Solution sheet: strain along [1-100] under uniaxial stress and the density of BaSrMn2O6 (P-6m2)

At which strain along [1-100] under uniaxial stress does the density of BaSrMn2O6 (P-6m2) reach 5.40 g/cm³, within 0.01 g/cm³? Calculations with r2SCAN in VASP answer this. Runs are possible only at -2.4, -1.2, 0, +1.2 and +2.4 %.

At 0 %, the first run gives 5.44 g/cm³. The current value is too high. Physics tells us that stretching a crystal usually lowers its density. This points to +1.2 %, which gives 5.40 g/cm³. That is close enough. The search took two runs.